Calculations with LDA in CP2K were used to determine at which biaxial strain in the (001) plane the volume per atom of Ca2CuCl2O2 (I4/mmm) comes to 14.866 Å³, within 0.030 Å³. Runs are available at -1, 0, +1 and +2 % and at no other settings, which means the setting in question can only be one of these.

The first run, at 0 %, gives 15.021 Å³.

It is known that stretching a crystal usually gives it more volume. With the current value too high, this pointed the search toward −1 %, and the run there gave 14.862 Å³.

Since the value is within the tolerance, the search ends at this run, having used two runs in total.

An interpolation between the runs places the exact value of 14.866 Å³ at roughly −0.97 %.